At which thickness of a film with (001) faces does the band gap of Li2O (Pnma) reach 2.767 eV, within 0.007 eV? Calculations with PBEsol in the unnamed plane-wave code answer this. Results can be obtained at 5.8, 8.7, 11.7 and 14.6 Å only.

The search starts at 11.7 Å. The result is 2.746 eV.

The value is below the target. With one point the direction is unknown. A second run at 14.6 Å gives 2.763 eV.

This lies within the tolerance. The search ends after two runs.